The question is which of 13 crystals that contain hafnium reaches an effective electron mass of 0.43 mₑ within 0.03 mₑ. Calculations with HSE06 in VASP 6.6.1 address one candidate at a time. Previously calculated minimum direct gaps of the candidates are as follows.

```
candidate	structure	minimum direct gap (eV)
HfPbN2	P4/nmm	1.284
ZrHf2TiO8	C2/m	4.183
Hf3Si3N8	C2	2.964
Hf2CN4	P-3m1	3.825
HfSe2	P4_2/nmc	0.896
HfGeN2O	Cc	4.841
HfSe2	Pca2_1	1.870
HfO2	P4_2/nmc	6.374
Sr2HfTiO6	I4/m	4.287
HfSiO4	I4_1/amd	7.643
HfIrSb	half-Heusler	1.848
Zr2HfSiC4	P3m1	1.681
HfZnN2	R-3m	3.844
```

The choice relies on earlier results for crystals that contain hafnium: where the minimum direct gap is larger, the effective electron mass is mostly larger.

First candidate: HfSe2 (Pca2_1). Its effective electron mass is 0.85 mₑ.

A candidate with a smaller minimum direct gap should bring the value down. The next one is HfSe2 (P4_2/nmc), whose minimum direct gap is 0.896 eV, and it gives 0.43 mₑ.

This is the crystal that was sought. The search ends.